## Finding the biaxial strain in the (001) plane that gives GaInP2 (P-4m2) its desired minimum direct gap

Calculations with PBEsol, performed in Quantum ESPRESSO 7.5, are used to locate the biaxial strain in the (001) plane at which GaInP2 (P-4m2) has a minimum direct gap of 0.93 eV, within 0.01 eV. Calculations are available only at the following settings: -2, -1, 0, +1 and +2 %.

The search begins at 0 %, where the result is 0.89 eV. Because the value is below the target and its trend is not yet known, the next run is placed at +1 %. It gives 0.85 eV.

A straight line through the previous two results meets the target at approximately -1.0 %. Running at the nearest available setting, -1 %, gives 0.93 eV. This meets the target within the tolerance, and three runs were needed in all.